We seek, among 9 crystals of four elements, one whose minimum direct gap is 0.43 eV within 0.10 eV, calculating the minimum direct gap of one candidate at a time with PBE in Quantum ESPRESSO.

The table lists the mean nearest-neighbour distance of each candidate as obtained in earlier calculations.

\begin{tabular}{lrr}
\hline
candidate & structure & mean nearest-neighbour distance (Å) \\
\hline
MgSnB2O6 & R-3 & 1.53 \\
Y2GaInN4 & P-42m & 2.11 \\
Ba2CaTi3O9 & Amm2 & 2.04 \\
CaHfO2F2 & R3m & 2.17 \\
Ga2InAsP2 & P3m1 & 2.45 \\
CuBiSeO & P4/nmm & 2.44 \\
Sr2TiSi2O8 & P4bm & 1.79 \\
Na3PSe2S2 & Fmm2 & 2.41 \\
CuAgN2O4 & Cm & 1.45 \\
\hline
\end{tabular}

Earlier results for crystals of four elements show that those with a larger mean nearest-neighbour distance mostly have a smaller minimum direct gap. This guides the choice among the candidates.

First candidate: CaHfO2F2, with a minimum direct gap of 4.64 eV.

Too high, so a crystal with a larger mean nearest-neighbour distance is next: Ga2InAsP2, with mean nearest-neighbour distance 2.45 Å. It gives 0.38 eV.

The result matches the target 0.43 eV, so this is the crystal looked for. The search stops after two runs.